The biaxial strain in the (0001) plane at which the volume per atom of AlGa2Sb2As (P3m1) reaches 27.07 Å³, within 0.03 Å³, is sought here by calculations with WC in GPAW 26.7.0. The settings considered here are restricted to 0, +0.5, +1 and +1.5 %.

Starting at +1.5 %, the calculation gives 27.47 Å³.

It is known that stretching a crystal usually gives it more volume. With the current value too high, the calculation was therefore repeated at +1 %, which yielded 27.27 Å³.

A linear estimate from the last two runs places the target near +0.50 %. The closest setting available is +0.5 %, and it yields 27.07 Å³.

The target is thus reached within the tolerance, and the search was completed after three runs.